Matching a wanted band gap within a set of crystals of space group I-4

Using HSE06 in VASP, we calculate the band gap of 15 crystals of space group I-4 one by one until a value of 2.84 eV, within 0.10 eV, turns up. The mean atomic masses of all candidates are available beforehand and listed here:

```
candidate    mean atomic mass (u)
CdCuAgSiTe4                 102.8
GeSnO4                       42.6
Ga4Si2SeS                    55.8
ZnAlCdAgS4                   55.1
ZnCu2GeSe4                   72.6
Cd2SiGeP4                    56.2
AlCdCuHgSe4                  89.9
InB4Sb4P                     67.6
TiSiO4                       23.3
Ga4InSb4P                    91.2
AlCd2CuSe4                   78.9
MnCuAgSiTe4                  95.6
SiPbO4                       49.9
Na2AlGaS4                    33.9
Zn2InPN4                     41.6
```

Earlier results for crystals of space group I-4 show that those with a higher mean atomic mass mostly have a smaller band gap. We use this to guide the choice.

The calculation for Na2AlGaS4, our first candidate, gives a band gap of 4.32 eV. The last value is too high. A higher mean atomic mass points to Cd2SiGeP4, at 56.2 u, which gives 2.13 eV. A linear estimate based on the last two results gives a mean atomic mass of about 49.0 u. The closest remaining candidate, SiPbO4 with 49.9 u, gives 3.62 eV. The linear estimate from the last two results points to a mean atomic mass near 53.2 u. The nearest remaining crystal is ZnAlCdAgS4 (55.1 u), which gives 2.74 eV. The value is within the tolerance, so the search ends with this crystal after four runs.